Screening crystals of three elements by effective electron mass

The task is to find which of 9 crystals of three elements has an effective electron mass of 0.26 mₑ, within 0.03 mₑ. The effective electron mass is calculated for one candidate at a time, with PBE in CP2K 2026.2. The geometries were not relaxed in these runs. They had been relaxed with PBEsol before.

The table below shows the minimum direct gap for each candidate. These values come from earlier calculations.

```
candidate,minimum direct gap (eV)
ScGaN2 (R3m),2.317
CdGeP2 (I-42d),0.896
Li5PO (F-43m),0.664
Al2InSb3 (Cm),0.688
AgAuO (Cmme),0.610
YTaO4 (P2_1),3.347
Zn2TeSe (Pmn2_1),0.852
Ta2Te2O9 (Fdd2),3.097
La2Hf2O7 (Fd-3m),4.599
```

The candidates are crystals of three elements. For such crystals of three elements, earlier results link a larger minimum direct gap with a larger effective electron mass in most cases. The choice relies on this link.

1. The opening candidate is Zn2TeSe, with a result of 0.09 mₑ.
2. This lies below the target. The search moves to a larger minimum direct gap. The candidate is ScGaN2 (2.317 eV), and it gives 0.22 mₑ.
3. Linear estimate: the target lies at a minimum direct gap of about 2.768 eV. Among those left, Ta2Te2O9 is closest, with 3.097 eV. It gives 0.92 mₑ.

The search ends without a match. The results so far and the search rule put the wanted minimum direct gap between 2.317 eV and 3.097 eV. No untried candidate falls in that range. The closest result came from ScGaN2, at 0.22 mₑ. The search took three runs.